The search concerned 11 crystals of 5 elements. A Young's modulus of 268 GPa, with a tolerance of 9 GPa, was to be found, and the candidates were calculated one at a time at the MACE-MPA-0 level with MACE.

Values of volume per atom from earlier calculations are collected below for all candidates.

| candidate | structure | volume per atom (Å³) |
|---|---|---|
| Mg2Zn2Ge3SnO12 | R3 | 10.608 |
| Na2LiGa3Se3S3 | P31m | 19.982 |
| ScTiInSiO7 | P1 | 12.995 |
| ZnCd3Si2Ge2O12 | P1 | 9.915 |
| YSc2Ga4InN8 | I-4m2 | 13.786 |
| MnFeCo6Ni6Pt2 | I-42m | 11.774 |
| Co4W4B2AsP | Pm | 11.383 |
| Ga2B2SbAsN2 | Pm | 14.280 |
| BaTiSnPbO6 | Imm2 | 15.185 |
| Mg8Hg4Te7Se4S | P3m1 | 32.438 |
| YMn6SiGe2Sn3 | P-6m2 | 16.189 |

Among crystals of 5 elements, a larger volume per atom has mostly been found together with a lower Young's modulus in earlier results. The choice of the next candidate is guided by this. The search was started with Mg8Hg4Te7Se4S. Its Young's modulus was found to be 37 GPa. A result below the target was obtained, so YMn6SiGe2Sn3 was selected, having a smaller volume per atom of 16.189 Å³. The calculation gave 173 GPa. The value falls short of the target. Accordingly, ZnCd3Si2Ge2O12, whose volume per atom is smaller at 9.915 Å³, was calculated next and yielded 264 GPa. This crystal meets the tolerance and is recorded as the result of the search, which required three runs.